This example asks at which biaxial strain in the (0001) plane the volume per atom of MgI2 (CdI2 type) equals 33.0 Å³, to within 0.1 Å³. We answer it by calculations in GPAW with PBE+D3(BJ). Calculations are available only at the following settings: -2, -1, 0, +1 and +2 %.

We start at 0 % and obtain 33.5 Å³. The value so far is too high. Since stretching a crystal usually gives it more volume, the next setting should lie on the side this indicates, so we try -2 %. It gives 32.5 Å³. Taking the last two runs and joining them with a straight line, we expect the target at roughly -1.0 %. The closest available setting, -1 %, gives 33.0 Å³. That is close enough to 33.0 Å³, and the search stops after three runs.